Which of the 9 crystals of space group I-4m2 that contain arsenic has a minimum direct gap of 2.00 eV, to within 0.08 eV? The minimum direct gap is calculated for one candidate at a time with LAK in VASP. Each candidate's mean nearest-neighbour distance has already been calculated. The values are summarised in the table below.

| candidate | mean nearest-neighbour distance (Å) |
|---|---|
| Ga3As2P | 2.45 |
| Al2InAs3 | 2.52 |
| In3As2P | 2.65 |
| Y2AsPS8 | 2.22 |
| Ga2In3As5 | 2.60 |
| Al3As2P | 2.44 |
| In5AsP4 | 2.60 |
| Al2GaAs3 | 2.48 |
| Y2AsPO8 | 1.74 |

In earlier results for crystals of space group I-4m2 that contain arsenic, crystals whose mean nearest-neighbour distance is larger mostly have a minimum direct gap that is smaller. This trend steers the search.

1. First, Y2AsPO8 is calculated, giving 5.21 eV.
2. As the value exceeds the target, a crystal with a larger mean nearest-neighbour distance is chosen next. This is Al3As2P, at 2.44 Å, and the result is 2.53 eV.
3. Too high. The next choice is Al2InAs3, whose mean nearest-neighbour distance of 2.52 Å is larger, and it yields 1.76 eV.
4. A linear estimate from the last two results suggests a mean nearest-neighbour distance of roughly 2.50 Å. The nearest remaining candidate is Al2GaAs3, at 2.48 Å, which yields 1.98 eV.

The value is close enough to 2.00 eV, so this is the crystal required.